## Which pressure gives TiTaPd2Si4 (Pm) the required lattice parameter b

r2SCAN calculations in the unnamed plane-wave code locate the pressure that gives TiTaPd2Si4 (Pm) a lattice parameter b of 3.617 Å, within 0.002 Å. The available runs cover 0, 2.5, 5 and 10 GPa and no settings in between.

We start at 10 GPa and obtain 3.676 Å. The search opens at the extreme end of the range, and the result there is too high. That leaves settings on one side only. We run 2.5 GPa next and obtain 3.621 Å. Progress is in the right direction but insufficient, so we push on to 0 GPa. This gives 3.616 Å. That result meets the tolerance, and the search ends after three runs.

The table below gives the full sequence of runs, in the order in which we made them.

| pressure (GPa) | b (Å) |
|---|---|
| 10 | 3.676 |
| 2.5 | 3.621 |
| 0 | 3.616 |